To find where the volume per atom of Zn3Bi2 (Pn-3m) comes to 25.829 Å³, within 0.100 Å³, we vary the pressure and calculate each setting with PBEsol in GPAW. Each candidate setting must come from this list: 0, 1.5, 3 and 6 GPa.

A first calculation at 0 GPa yields 26.729 Å³. The value so far is too high. Since pressure lowers the volume per atom, the next run moves to 3 GPa, which gives 25.203 Å³.

Drawing a straight line through the two latest points puts the target near 1.8 GPa. At 1.5 GPa, the nearest setting we can use, the value is 25.898 Å³. This result lies close enough to the target of 25.829 Å³, and the search ends after three runs.